At what biaxial strain in the (110) plane does the mean nearest-neighbour distance of Hf3TiCN3 (P4mm) reach 2.1800 Å, within 0.0020 Å? Calculations with MACE-MPA-0 in MACE 0.3.16 answer this. The settings that can be computed are -2, -1, 0, +1 and +2 %.

First run: 2.1431 Å at -2 %. The value so far is too low. It is known that stretching a crystal usually moves its atoms apart. The next setting is therefore 0 %. It gives 2.1811 Å.

That is within the allowed distance from 2.1800 Å. The search is complete. By interpolation, exactly 2.1800 Å corresponds to about -0.06 %.